A search by density of states near the Fermi level among crystals of the CsCl type

This search goes through 10 crystals of the CsCl type to find a density of states near the Fermi level of 0.298 states/eV per atom, within 0.020 states/eV per atom. We calculate the density of states near the Fermi level with PBE+D3(BJ) in VASP for one crystal at a time.

For each candidate, the mean nearest-neighbour distance is already known from earlier calculations:

| candidate | mean nearest-neighbour distance (Å) |
|---|---|
| SrHg | 3.4159 |
| SrCd | 3.4631 |
| SrMg | 3.5655 |
| LiAg | 2.6673 |
| LiAu | 2.6378 |
| InCu | 2.8044 |
| CdAg | 2.8817 |
| LaZn | 3.2060 |
| MgAg | 2.8300 |
| LuAg | 3.0470 |

The choice follows a trend from earlier results for crystals of the CsCl type: those with a larger mean nearest-neighbour distance mostly have a higher density of states near the Fermi level. For LuAg, the first candidate, the calculated density of states near the Fermi level is 0.542 states/eV per atom. Since the value is too high, we choose InCu, with a smaller mean nearest-neighbour distance of 2.8044 Å. The calculation gives 0.392 states/eV per atom. The last two points, on a straight line, place the target near a mean nearest-neighbour distance of 2.6524 Å. We choose LiAu, whose mean nearest-neighbour distance of 2.6378 Å comes closest, and obtain 0.256 states/eV per atom. Joining the last two results by a straight line, we expect the target at a mean nearest-neighbour distance of about 2.6892 Å. LiAg, at 2.6673 Å, lies nearest and gives 0.295 states/eV per atom. This crystal is therefore the one the search looks for.